Our aim is to tune the pressure until the density of Al3Cu3Ir2 (P-6m2) equals 9.229 g/cm³ within 0.020 g/cm³, with every step computed using PBE in VASP 6.6.1. Runs can be made at 0, 2, 4, 6 and 8 GPa, but not at values in between or beyond these.

The first run, at 0 GPa, gives 9.188 g/cm³.

The result up to this point is too low. It is known that pressure raises the density, so the setting has to be shifted accordingly, and with 2 GPa the calculation gives 9.305 g/cm³.

The search ends without a suitable setting. The results for the neighbouring settings 0 GPa and 2 GPa lie on either side of the target of 9.229 g/cm³, but neither falls within the tolerance. The closer of the two is 0 GPa, with 9.188 g/cm³, and a straight line between the two results would reach the target at about 0.7 GPa.